Task: find the pressure at which NbRu3O8 (Cmmm) has a lattice parameter c of 5.775 Å, within 0.002 Å. The runs use PBEsol in SIESTA. We can run the calculation at 0, 2, 4 and 6 GPa only.

The first run is at 0 GPa. It gives 5.824 Å. The current value is too high. Physics tells us that pressure usually shortens the lattice parameters. This points to 2 GPa, which gives 5.806 Å. From the last two runs, a straight line puts the target at about 5.4 GPa. The nearest setting is 6 GPa. There we get 5.774 Å. This meets the target 5.775 Å. No further runs are needed.